# Setting the biaxial strain in the (001) plane for a given volume per atom of SrTi2PbO6 (P4/mmm)

It is to be determined at which biaxial strain in the (001) plane a volume per atom of 11.75 Å³ ± 0.03 Å³ is obtained for SrTi2PbO6 (P4/mmm). r2SCAN calculations are run in the unnamed plane-wave code for this. No settings other than -2, -1, 0, +1 and +2 % are accessible for the runs.

A first run at 0 % gives 12.06 Å³. It is known that stretching a crystal usually gives it more volume. With the current value too high, the search was therefore moved to -1 %, which gave 11.90 Å³. The last two runs are joined by a straight line, which meets the target at about -1.9 %. The nearest setting, -2 %, gives 11.76 Å³. With this, the target of 11.75 Å³ is met within the tolerance, and the search is ended.